I looked among 12 crystals of space group P6_3/mmc that contain ruthenium for a density of 10.864 g/cm³, within 0.200 g/cm³. The density was calculated for one candidate after another, with PBEsol in GPAW.

Below, each candidate is listed with its known mean atomic mass.

```
candidate  mean atomic mass (u)
NiRuGe                    77.46
RuSi                      64.58
RuB2                      40.90
GaRu3                     93.23
RuGe                      86.85
LaRu3SiGe                 90.47
Ru2B3                     46.91
FeRu3                     89.76
Ru                       101.07
RuMoN2                    56.26
GaRu2                     90.62
Be2Ru                     39.70
```

For crystals of space group P6_3/mmc that contain ruthenium, earlier results indicate that a higher mean atomic mass mostly goes with a higher density, and I chose the candidates with this in mind. For the first candidate, LaRu3SiGe, the density is 8.956 g/cm³. Too low, so I looked for a higher mean atomic mass and took Ru (101.07 u). The result is 12.560 g/cm³. A straight line through the last two results puts the target at a mean atomic mass of about 96.08 u. Of the remaining candidates, GaRu3 comes nearest, at 93.23 u. It gives 11.427 g/cm³. The result lies above the target, so the next candidate was GaRu2, with a lower mean atomic mass of 90.62 u. Its result is 10.941 g/cm³. I therefore take this crystal as the answer to the search, after four runs in total.